Using UPET with PET-OMAD-S, density is calculated candidate by candidate to find which of 10 crystals of space group Pmmn reaches 6.23 g/cm³ within 0.20 g/cm³.

The table below lists the known mean atomic mass of every candidate.

```
candidate,mean atomic mass (u)
ZrTiGe2,71.1
NaCd,67.7
ZrTiSi2,48.8
ZrTiC2,40.8
Nb2SiC,56.5
SnPbTeS,121.4
ScInN2,46.9
PtIr3,192.9
InBi,161.9
MgPbS2,73.9
```

The choice of candidates relies on a trend from earlier results for crystals of space group Pmmn: a higher mean atomic mass mostly goes with a higher density. Starting with PtIr3 yields 22.48 g/cm³. Since the value is too high, ZrTiC2 is tried next, having a lower mean atomic mass of 40.8 u. It yields 5.97 g/cm³. A straight line through the last two results puts the target at a mean atomic mass of about 43.2 u. Closest among those left is ScInN2 (46.9 u), which gives 6.58 g/cm³. Combining the completed calculations with the search criterion places the mean atomic mass of the sought crystal between 40.8 u and 46.9 u. None of the untested candidates lies within this window. Among the crystals computed so far, ZrTiC2 came closest, with 5.97 g/cm³.